We look for a crystal with a maximum atomic spin moment of 2.62 μB, give or take 0.10 μB, among 9 crystals that contain palladium. The calculations use PBEsol in GPAW and are done for one candidate at a time. Earlier calculations give the mean nearest-neighbour distance of each candidate, listed in the table below.

| candidate | structure | mean nearest-neighbour distance (Å) |
|---|---|---|
| Mn2Pd5Pt | P4/mmm | 2.72 |
| Fe4Co5Pd | Cmmm | 2.41 |
| PdRuSi | P-62m | 2.41 |
| Ni3Pd | Cmmm | 2.53 |
| MnFePd6 | Fm-3m | 2.72 |
| MnInNiPd | F-43m | 2.66 |
| Co3Pd | P-6m2 | 2.46 |
| Fe9Pd2Pt | P4/mmm | 2.60 |
| AlFeCu3Pd3 | P-4m2 | 2.61 |

Among crystals that contain palladium, a larger mean nearest-neighbour distance mostly goes with a larger maximum atomic spin moment, according to earlier results. This helps us choose the next candidate. Starting with AlFeCu3Pd3, we find a maximum atomic spin moment of 3.02 μB. Since the value is too high, we look for a smaller mean nearest-neighbour distance. Fe9Pd2Pt, at 2.60 Å, gives 2.67 μB. That matches the target of 2.62 μB, and the search is complete.